## Biaxial strain in the (0001) plane as a route to a target density in CdFe3Sn (R3m)

At which biaxial strain in the (0001) plane does the density of CdFe3Sn (R3m) reach 8.15 g/cm³, within 0.02 g/cm³? Calculations with PBE in VASP 6.6.1 answer this. Runs can only be done at -1.5, -0.75, 0, +0.75 and +1.5 %.

A first run at 0 % gives 8.21 g/cm³. So far the result is too high. It is known that stretching a crystal usually lowers its density. This points to +1.5 % as the next setting, which gives 8.03 g/cm³. Drawing a straight line through the last two results puts the target near +0.50 %. The next run is at +0.75 %, the nearest setting available, and gives 8.12 g/cm³. The search ends without a match. Between 0 % and +0.75 %, two adjacent settings, the result passes 8.15 g/cm³, yet neither lands within the tolerance. +0.75 % comes closest, giving 8.12 g/cm³. Interpolating linearly between them gives a setting of about +0.50 %.

For reference, the runs described so far are listed below in their original order.

<table>
<tr><th>strain (%)</th><th>density (g/cm³)</th></tr>
<tr><td>0</td><td>8.21</td></tr>
<tr><td>1.5</td><td>8.03</td></tr>
<tr><td>0.75</td><td>8.12</td></tr>
</table>